**Mean nearest-neighbour distance of CaO (rock salt) as a function of pressure**

The aim was to find the pressure that brings the mean nearest-neighbour distance of CaO (rock salt) to 2.356 Å, within 0.003 Å. I calculated it with r2SCAN in VASP 6.6.1. Only the settings 0, 4, 8 and 12 GPa are open to calculation here.

I started at 0 GPa, which gives 2.405 Å. The current value is too high. From physics, pressure usually brings the atoms closer together. The next setting is therefore 4 GPa, and there the value is 2.379 Å. A straight line through the two latest runs points to about 7.5 GPa. The nearest available setting is 8 GPa, where I obtained 2.357 Å. With this result the search is finished, after three runs in total.